Finding a wanted electron affinity among films with (11-20) faces

The task is to identify, from 15 films with (11-20) faces, a crystal whose electron affinity equals 3.769 eV within 0.090 eV. I proceed candidate by candidate, calculating the electron affinity with PBEsol in GPAW. The crystal structures used here had previously been relaxed with PBE. The table below gives the band gap for each candidate, as obtained in earlier calculations.

```
candidate         crystal structure             film  band gap (eV)
Ga3AsP2(11-20)                 P3m1            5.9 Å           0.40
B2PN(11-20)                     R3m            5.8 Å           1.11
GaIn2SbP2(11-20)               P3m1            8.5 Å           0.95
AlGaAsN(11-20)                  R3m            3.6 Å           2.02
MnCdS2(11-20)                   R3m            8.2 Å           0.50
Mg4SiGe(11-20)                 R-3m            9.0 Å           0.41
In2SbP(11-20)                   R3m            8.9 Å           0.83
SiC(11-20)                 wurtzite  9.3 Å, H-capped           2.71
ZnCdTe2(11-20)                  R3m            6.8 Å           1.60
InGaZnO4(11-20)                 R3m            5.0 Å           1.04
GaAlP2(11-20)                   R3m            5.8 Å           0.48
Si3C(11-20)                     R3m            3.4 Å           0.76
ZnHgBiBr(11-20)                P3m1            9.4 Å           0.49
BN(11-20)                  wurtzite            5.1 Å           3.85
Zn3Se2S(11-20)                 P3m1            8.0 Å           1.99
```

My choice is guided by earlier results for films with (11-20) faces, in which those with a larger band gap mostly show a smaller electron affinity.

The search starts with BN(11-20). Its electron affinity is 2.659 eV.

The result is below the target. Moving to a smaller band gap, I took SiC(11-20), at 2.71 eV, which gives 2.352 eV.

Against the tendency I had assumed, SiC(11-20) moves the value away from the target. This shows that the band gap does not determine everything. The search continues. Since the value falls short of the target, the next candidate should have a smaller band gap. I chose In2SbP(11-20) (0.83 eV) and obtained 4.058 eV.

The straight line through the previous two points meets the target at a band gap near 1.15 eV. I chose B2PN(11-20), at 1.11 eV, as the nearest remaining candidate and found 4.282 eV.

With B2PN(11-20) the value went the wrong way, against the expected tendency. Clearly the band gap does not settle the matter alone, and the search goes on. As the value is too high, I went on to ZnCdTe2(11-20), whose band gap of 1.60 eV is larger. The calculation gives 3.720 eV.

I stop here, since this crystal meets the target of 3.769 eV.